Task: among 13 films with (100) faces, find one whose minimum direct gap is 0.788 eV, within 0.070 eV. Candidates are computed one after another. We use PBEsol in the unnamed plane-wave code. The mean nearest-neighbour distances below are taken from earlier calculations, one per candidate.

| candidate | crystal structure | film | mean nearest-neighbour distance (Å) |
|---|---|---|---|
| Cd5Te3Se2(100) | I-4m2 | 9.0 Å | 2.669 |
| TiGeO4(100) | Cmmm | 9.6 Å | 1.858 |
| Ag3PSe4(100) | Pmn2_1 | 3.9 Å | 2.343 |
| Pb7Se2S5(100) | C2/m | 8.2 Å | 2.734 |
| AlGaAg2As2I2(100) | C2 | 12.3 Å | 2.500 |
| GeO2(100) | rutile | 8.9 Å | 1.854 |
| LaZnPO(100) | P4/nmm | 6.0 Å | 2.308 |
| Na3VO4(100) | I-42m | 12.5 Å | 1.906 |
| MgZn4O5(100) | I-4 | 3.6 Å | 1.824 |
| HfO2(100) | Pca2_1 | 7.8 Å | 1.992 |
| CdHgS2(100) | Pna2_1 | 14.3 Å | 2.482 |
| LaTaO4(100) | I-4m2 | 6.0 Å | 1.992 |
| Cd4HgTe5(100) | I-4 | 10.3 Å | 2.717 |

We limit the rule to films with (100) faces. For these, earlier results show that a larger mean nearest-neighbour distance mostly means a smaller minimum direct gap. The next candidate is chosen accordingly. The first candidate is GeO2(100). Its minimum direct gap comes out as 2.218 eV. Too high. The next candidate needs a larger mean nearest-neighbour distance. We take CdHgS2(100), at 2.482 Å. The result is 0.785 eV. This crystal is the one we were looking for. The search ends.